Finding a crystal with the right maximum zone-centre phonon frequency without LO shift among crystals that contain antimony

Among 13 crystals that contain antimony, we are looking for one with a maximum zone-centre phonon frequency without LO shift of 596.42 cm⁻¹, within 20.00 cm⁻¹. We compute the maximum zone-centre phonon frequency without LO shift for one crystal after another, using SevenNet-l3i5 in SevenNet 0.13.0. We start from what earlier calculations tell us about the volume per atom of each candidate:

\begin{tabular}{lrr}
\hline
candidate & structure & volume per atom (Å³) \\
\hline
Pb4Sb2O & I4/mmm & 29.33 \\
Zn3AuSbO6 & R-3c & 13.19 \\
GaTlSb2 & P-4m2 & 34.44 \\
YSb & rock salt & 29.99 \\
Al3Ga2Sb2P3 & R3m & 24.08 \\
Ag3Bi2SbTe6 & P-3m1 & 29.60 \\
Ga2InSbN4 & P-42m & 14.18 \\
Ga2In3Sb3As2 & Cm & 30.97 \\
Ag3SbO4 & P-43n & 15.98 \\
Ba2InSbO6 & P4/mmm & 15.03 \\
TaSbO4 & Cmmm & 13.91 \\
GaSbTe3 & Cc & 35.99 \\
CaZrNi2Sb2 & R3m & 20.66 \\
\hline
\end{tabular}

For crystals that contain antimony, earlier results suggest that a larger volume per atom mostly goes with a lower maximum zone-centre phonon frequency without LO shift. That tells us which candidate to try.

We begin with YSb. The calculation gives 121.22 cm⁻¹. With the value below the target, TaSbO4 is tried next for its smaller volume per atom of 13.91 Å³. The result is 703.78 cm⁻¹. From the last two results, a straight line says we need a volume per atom of roughly 16.87 Å³. Among the remaining crystals, Ag3SbO4 is nearest with 15.98 Å³. Its result is 607.83 cm⁻¹. That matches the target of 596.42 cm⁻¹, and we can stop after three runs.